Screening films with (111) faces for a target ionisation energy

The task here is to pick out, from 8 films with (111) faces, one with an ionisation energy of 4.7 eV to within 0.1 eV. The ionisation energy is calculated one crystal after another, using PBEsol in CP2K.

For each candidate, the band gap from earlier calculations is as follows.

| candidate | crystal structure | film | band gap (eV) |
|---|---|---|---|
| BaCl2(111) | fluorite | 8.4 Å | 5.3 |
| Ca2Si(111) | antifluorite | 12.4 Å | 0.7 |
| Ge(111) | diamond | 6.6 Å, H-capped | 0.7 |
| CaCl2(111) | fluorite | 3.8 Å | 4.9 |
| Rb2PdCl6(111) | Fm-3m | 22.8 Å | 1.1 |
| SrF2(111) | fluorite | 13.3 Å | 6.5 |
| Si(111) | diamond | 15.7 Å, H-capped | 1.0 |
| Cu2O(111) | Pn-3m | 7.4 Å | 0.6 |

Among films with (111) faces, a larger band gap has mostly gone with a higher ionisation energy in earlier results, so the search uses that as a guide.

First candidate: Ca2Si(111). Its ionisation energy comes out at 2.8 eV. That's too low, so next is a crystal with a larger band gap: BaCl2(111), at 5.3 eV. It gives 7.1 eV. The result is above the target, so the next candidate should have a smaller band gap. Rb2PdCl6(111) has 1.1 eV and comes out at 6.6 eV. That's too high, so next is a crystal with a smaller band gap: Si(111), at 1.0 eV. It gives 4.7 eV. This result fits, so this crystal is the answer and the search ends.